The question was which of 12 crystals of space group P-43m had a band gap of 0.21 eV, within 0.05 eV. The band gap was calculated for one candidate at a time with PBEsol in the unnamed code.

Below, each candidate is listed with its formation energy, taken from earlier calculations.

```json
[
  {"candidate": "Zn3CdS4", "formation energy (eV/atom)": -0.77},
  {"candidate": "AlIn3N4", "formation energy (eV/atom)": -0.32},
  {"candidate": "Pt4Si3Ge5", "formation energy (eV/atom)": -0.39},
  {"candidate": "ZnCd3S4", "formation energy (eV/atom)": -0.68},
  {"candidate": "V4Fe4BiSb3", "formation energy (eV/atom)": -0.16},
  {"candidate": "Ga3In5Pd4", "formation energy (eV/atom)": -0.40},
  {"candidate": "ZnCd3Se4", "formation energy (eV/atom)": -0.59},
  {"candidate": "Si3Ge4Sn", "formation energy (eV/atom)": 0.06},
  {"candidate": "Pt4Si5Ge3", "formation energy (eV/atom)": -0.43},
  {"candidate": "Si5Ge3", "formation energy (eV/atom)": 0.01},
  {"candidate": "Zn4TeSe3", "formation energy (eV/atom)": -0.58},
  {"candidate": "Zn3GaN4", "formation energy (eV/atom)": 0.26}
]
```

The choice of candidates followed earlier results for crystals of space group P-43m, in which a higher formation energy mostly came with a smaller band gap.

ZnCd3S4 was calculated first. Its band gap was 1.21 eV. To bring the value down, V4Fe4BiSb3 was calculated next, its formation energy being -0.16 eV/atom and thus higher. The result was 0.27 eV. Too high. The search moved to a higher formation energy and chose Si3Ge4Sn, at 0.06 eV/atom, which gave 0.20 eV. With this result the crystal sought was found, and no further candidates were calculated.